The task: find, among 8 phosphorus-doped crystals that contain germanium, a crystal whose maximum gap near the Fermi level comes within 0.060 eV of 0.382 eV. Tblite 0.8.0 computes one candidate after the other with GFN1-xTB.

Each candidate's change in volume per atom comes from earlier calculations and appears in the table below.

```
candidate	crystal structure	defect	change in volume (%)
Si5Ge3	Pmm2	P-doped, +1.5% biaxial strain in the (001) plane, cell of 32 atoms	-0.8
Si2GeC3	P3m1	P-doped, cell of 24 atoms	-0.4
Si3Ge2	R-3m	P-doped, cell of 30 atoms	-0.7
SiGe	Cm	P-doped, cell of 30 atoms	-1.0
GeC7	P-43m	P-doped, cell of 64 atoms	-0.4
SiGe5C6	P31m	P-doped, cell of 36 atoms	4.5
Si3Ge	P3m1	P-doped, −1.5% biaxial strain in the (0001) plane, cell of 36 atoms	-0.3
Si3Ge6Sn	Cm	P-doped, cell of 30 atoms	-0.8
```

Earlier data on phosphorus-doped crystals that contain germanium suggest that the change in volume per atom and the maximum gap near the Fermi level rise together: a larger change in volume per atom mostly comes with a larger maximum gap near the Fermi level. The choice of candidates follows this. First up is P-doped Si2GeC3, yielding 0.863 eV. To bring the value down, we try P-doped SiGe, with a change in volume per atom of -1.0 %, which is smaller. It returns 0.376 eV. That matches the target of 0.382 eV, and the search ends after two runs.